### Finding the pressure at which LaMgScO4 (I4mm) reaches a target mean nearest-neighbour distance

Goal: find the pressure that gives LaMgScO4 (I4mm) a mean nearest-neighbour distance of 1.9893 Å, to within 0.0010 Å. Method: PBE in CP2K. The setting is limited to a fixed set. It can take 0, 2, 4 and 8 GPa, and nothing in between.

Starting at 0 GPa gives 1.9915 Å.

The current result is too high. We know that pressure usually brings the atoms closer together. So we move to 2 GPa. The result there is 1.9867 Å.

The search ends without a match. The target of 1.9893 Å falls between the results for 0 GPa and 2 GPa. These are neighbouring settings, but both miss the tolerance. We report 0 GPa, which gives 1.9915 Å. Linear interpolation puts the target near 0.9 GPa.